The question here is what biaxial strain in the (0001) plane brings the density of Nb6Co7 (R-3m) to 8.88 g/cm³, to within 0.02 g/cm³. Calculations with PET-OMat-S in UPET 0.3.1 answer it. For this check, the available settings are 0, +1, +2 and +3 %, so the answer has to come from one of those.

Starting point +2 %, result 8.77 g/cm³. The value so far is too low. Since stretching a crystal usually lowers its density, the next run goes to +1 %, which gives 8.88 g/cm³. Good enough. The search ends here, after two runs in total.